The task is to find the biaxial strain in the (11-20) plane at which the mean nearest-neighbour distance of CoCuSbP (P3m1) reaches 2.3785 Å, within 0.0004 Å. This is determined by calculations with PBE in the unnamed code. Permitted settings for the runs: -1, 0, +1 and +2 %.

At +2 %, the calculated value is 2.3795 Å. The last value is too high. Because stretching a crystal usually moves its atoms apart, the search moves to 0 %. The result there is 2.3773 Å. A linear estimate from the last two points puts the target near +1.1 %. The run at +1 %, the closest available setting, gives 2.3784 Å. The deviation from the target is within the tolerance, which ends the search.

A complete list of the runs, in order of execution, follows.

```
strain (%),mean nearest-neighbour distance (Å)
2,2.3795
0,2.3773
1,2.3784
```